Among 9 crystals of space group P-4m2, we look for one with a band gap of 1.467 eV within 0.060 eV, calculating the band gap with PBEsol in FLEUR for one candidate at a time. We use crystal structures that were relaxed beforehand with PBE. Each candidate comes with a known mean atomic mass, collected in the table below.

| candidate | mean atomic mass (u) |
|---|---|
| ScInN2 | 46.95 |
| MnFeCo3Ni3 | 57.96 |
| Ta2GaAg5 | 121.37 |
| MgCu2Se2 | 61.87 |
| Zn2SO | 44.70 |
| Cd2AgAuSb2 | 128.86 |
| ScNbO4 | 33.64 |
| B2SbP | 43.59 |
| Mn2Ni3Ag3 | 76.20 |

Earlier results for crystals of space group P-4m2 show that those with a higher mean atomic mass mostly have a smaller band gap. This guides the choice of candidates. Our first calculation, for MnFeCo3Ni3, gives a band gap of 0.000 eV. The value falls short of the target, so we move to ScNbO4, whose mean atomic mass of 33.64 u is lower. It gives 1.862 eV. A straight line through the last two results crosses the target at a mean atomic mass near 38.80 u. We therefore calculate B2SbP, whose mean atomic mass of 43.59 u is closest, and get 0.507 eV. After three runs, the search ends without a match. The results so far and the rule that guides the search place the wanted crystal at a mean atomic mass between 33.64 u and 43.59 u, yet none of the untried candidates falls in this range. The closest result is that of ScNbO4, at 1.862 eV.